I looked for the strain along [001] under uniaxial stress that brings the transverse strain of Si4Ge5Sn (I-4) to 0.15 %, within 0.03 %, using r2SCAN in VASP. For reference, the setup only allows runs at -1, -0.5, +0.5 and +1 %.

Starting at +1 %, the result is -0.26 %. The current value is too low, and a crystal that is stretched in one direction usually shrinks across it. That makes -0.5 % the sensible next step. It gave 0.14 %. Good enough, as it's inside the tolerance, and the search ends there.